**Ni3Cu3Sn2 (Amm2): which biaxial strain in the (100) plane gave the mean nearest-neighbour distance we were after**

We used VASP 6.6.1 with PBE to work out which biaxial strain in the (100) plane gave Ni3Cu3Sn2 (Amm2) a mean nearest-neighbour distance of 2.5671 Å, allowing 0.0020 Å either way. Only the settings -2.4, -1.2, 0, +1.2 and +2.4 % are admissible for the calculations.

We started at -2.4 % and got 2.5472 Å. At this point the value was too low. We knew that stretching a crystal usually moves its atoms apart, so we moved to 0 %, which gave 2.5826 Å. Going by a straight line through the two latest results, the target sat at roughly -1.1 %. The closest setting on offer was -1.2 %, which came out at 2.5679 Å. So we had hit the target within the tolerance and stopped.